Question: at which biaxial strain in the (001) plane does the band gap of ZnSe (zinc blende) reach 1.804 eV, within 0.007 eV? We answer this with r2SCAN+D3(BJ) calculations in VASP 6.6.1. Runs are only possible at -1.5, -0.75, 0, +0.75 and +1.5 %.

Run 1 is at −1.5 % and gives 1.946 eV.

Run one sat at the edge of the available settings. The value it gave was too high. So the search can only move one way from here. Next up is −0.75 %, which gives 1.944 eV.

The last change helped but did not reach the target. We go further, to 0 %, and get 1.939 eV.

Right direction, too short a step. A run at +1.5 % gives 1.806 eV.

That is close enough to 1.804 eV. We stop after four runs.